Calculations with CP2K at the LDA level are employed to determine the pressure at which the volume per atom of GeSb2Te4 (I-4m2) equals 30.24 Å³ within 0.06 Å³. In practice this question can only be addressed at 0, 0.5, 1, 1.5 and 2 GPa, since these are the only settings at which runs are possible.

The first run, at 0 GPa, gives 30.54 Å³. The result so far was too high, and since pressure lowers the volume per atom, the next run used 1 GPa, which gave 29.93 Å³. The last two results, joined by a straight line, point to a setting of about 0.49 GPa. The nearest one, 0.5 GPa, gives 30.22 Å³. This value is within the tolerance of the target, so no further runs were needed, and the search was complete after three runs.

The following table gathers all of the runs just described, kept in their original sequence.

| pressure (GPa) | volume per atom (Å³) |
|---|---|
| 0 | 30.54 |
| 1 | 29.93 |
| 0.5 | 30.22 |